Finding a crystal with a set minimum direct gap among crystals of space group R3m

Among 10 crystals of space group R3m, I am looking for one with a minimum direct gap of 2.51 eV, within 0.08 eV. I calculate the minimum direct gap one candidate at a time with r2SCAN+rVV10 in the unnamed code. All structures were relaxed beforehand with r2SCAN, and I kept them fixed for the calculations reported here.

The candidates are listed below with their known values of mean atomic mass.

| candidate | mean atomic mass (u) |
|---|---|
| AlGa4Sb5 | 91.47 |
| Al2GaIn2As5 | 72.79 |
| AlGa4As5 | 68.05 |
| AlInP2 | 50.94 |
| Cd5TeSeS3 | 86.48 |
| SiC | 20.05 |
| Al2Ga3P5 | 41.80 |
| AlGa4P5 | 46.07 |
| AlGa4N5 | 37.59 |
| Zn2Cd2HgS5 | 71.65 |

To choose the next candidate, I relied on earlier results for crystals of space group R3m: in these, a higher mean atomic mass mostly comes with a smaller minimum direct gap.

I started with AlGa4As5. Its minimum direct gap comes out as 1.11 eV. The value is too low. So the next pick is AlGa4N5, whose mean atomic mass is lower, at 37.59 u. It gives 2.47 eV. This is the crystal I was looking for, so the search ends after two runs.